### In search of the right biaxial strain in the (010) plane: the mean nearest-neighbour distance of CoNi3Si3Ge (Pm)

At which biaxial strain in the (010) plane does the mean nearest-neighbour distance of CoNi3Si3Ge (Pm) come to 2.275 Å, within 0.001 Å? I tried to answer this with r2SCAN calculations in VASP. The settings available to me were limited to 0, +1, +2 and +3 %.

My first run, at 0 %, gives 2.270 Å. So far the value was too low. It is well established that stretching a crystal usually moves its atoms apart, so the next setting to try was +2 %, and it gave 2.279 Å. The linear estimate from the last two runs is about +1.1 %. The nearest setting I can use is +1 %, which gives 2.274 Å. That is close enough to the target of 2.275 Å, so the search ends after three runs.